Search over share of Al replaced by Ga for a target lattice parameter c in LiAlO2 (P3m1)

We asked at which share of Al replaced by Ga the lattice parameter c of LiAlO2 (P3m1) reaches 5.06 Å, to within 0.01 Å, and answered this with MACE-MPA-0 calculations in MACE. Only the settings 0, 33.3, 66.7 and 100 % are accessible in these calculations.

The search begins at 66.7 %, with a result of 5.16 Å. This is too high, and a single run does not show in which direction to move, so a second run was made at 33.3 %. It gives 5.10 Å.

Fitting a straight line to the last two points gives an estimate of about 11 %. The next run is at the nearest available setting, 0 %, and gives 5.06 Å. This is within the tolerance of the target, and the search ends here.

To make the procedure easier to follow, the runs described above are listed here in the order they were made.

| share replaced (%) | c (Å) |
|---|---|
| 66.7 | 5.16 |
| 33.3 | 5.10 |
| 0 | 5.06 |